## Finding the biaxial strain in the (001) plane that gives TaNb2N3 (Cm) a chosen volume per atom

The aim here is to find the biaxial strain in the (001) plane at which the volume per atom of TaNb2N3 (Cm) reaches 10.289 Å³, to within 0.020 Å³. This was done with calculations using PBEsol in VASP. Because the available runs cover just -2.4, -1.6, -0.8 and 0 %, the question can only be answered to the resolution of these settings.

Starting at 0 % gives a value of 10.647 Å³. It is known that stretching a crystal usually gives it more volume. As the result up to this point was too high, this pointed towards −1.6 %, which gave 10.409 Å³. A linear estimate from the last two runs puts the target at roughly −2.41 %, so the next run was at −2.4 %, the closest setting available. It gives 10.292 Å³. This lies close enough to the target of 10.289 Å³, and the search was therefore stopped after three runs.